## Selecting one of the crystals of space group Imm2 by its minimum direct gap

This section looks for a minimum direct gap of 4.2 eV among 13 crystals of space group Imm2, with a tolerance of 0.1 eV. Calculations use r2SCAN in GPAW and are done one by one. The candidates and their known mean atomic mass are listed here.

| candidate | mean atomic mass (u) |
|---|---|
| Cd2SiH2O5 | 33.49 |
| Zn2SiH2O5 | 24.09 |
| Lu4Cu4Se7S | 96.18 |
| Mg2SiH2O5 | 15.87 |
| Al4GaSb5 | 78.65 |
| Hg2SiH2O5 | 51.13 |
| ZnCd2Te3 | 112.17 |
| AlIn2P3 | 58.26 |
| Al2GaAsP2 | 43.43 |
| SrSi6N8 | 24.55 |
| BaSi6N8 | 27.86 |
| Zn2BeSeS2 | 47.14 |
| Cu2GeTeS2 | 65.24 |

Among crystals of space group Imm2, earlier results link a higher mean atomic mass to a smaller minimum direct gap in most cases. We use this to choose.

The first candidate is AlIn2P3. Its minimum direct gap comes out at 1.8 eV. This is too low. A crystal with a lower mean atomic mass is next: Mg2SiH2O5, with 15.87 u. It gives 5.4 eV. Linear estimate: a mean atomic mass of about 30.00 u. Nearest candidate left: BaSi6N8, with 27.86 u. Result: 4.2 eV. This is the crystal sought. The search ends after three runs.